Using PBE+U in VASP, I calculate the formation energy of one candidate at a time until one of 13 crystals of space group Imma that contain fluorine reaches -3.342 eV/atom, within 0.040 eV/atom.

The table below gives the mean atomic mass of each candidate, which is known in advance.

```
candidate  mean atomic mass (u)
GaTl2NiF7                    61
K2MgCrF7                     26
CsMnCoF6                     40
RbCoRhF6                     40
RbVFeF6                      34
MnAlTl2F7                    57
CsGaCoF6                     42
VTl2CoF7                     59
MnCoAg2F7                    42
CoAg2PdF7                    47
K2FeCoF7                     30
CsCoPdF5                     49
RbVNiF6                      34
```

Among crystals of space group Imma that contain fluorine, a higher mean atomic mass mostly goes with a higher formation energy, as earlier results show. This tells me which candidate to try.

I begin the search with CsGaCoF6 and obtain a formation energy of -2.846 eV/atom. Since the value is too high, I choose a crystal with a lower mean atomic mass, namely K2FeCoF7 at 30 u. Its result is -2.788 eV/atom. I expected K2FeCoF7 to come closer, but its result moved away from the target. The mean atomic mass is clearly not all that counts, so I continue. To bring the value down, I go to a crystal with a lower mean atomic mass: K2MgCrF7 (26 u). It gives -3.336 eV/atom. This is the crystal I was looking for, so the search ends here.